## MnSn2 (I4/mcm): setting the uniaxial stress by changing the strain along [100] under uniaxial stress

For MnSn2 (I4/mcm), the strain along [100] under uniaxial stress is changed until the uniaxial stress is −1.1 GPa, within 0.1 GPa. All runs are done with PBE in VASP. Only the values -1, -0.5, +0.5 and +1 % can be sampled in the calculations.

The first run, at −1 %, gives −1.4 GPa. The value so far is too low. We know that more stretching needs more tensile stress. The next run therefore used −0.5 %. It gave −0.7 GPa. The search stops here with no result within the tolerance. The neighbouring settings −1 % and −0.5 % bracket the target of −1.1 GPa. The closer one is −1 %, at −1.4 GPa. A linear estimate between them puts the target at about −0.79 %.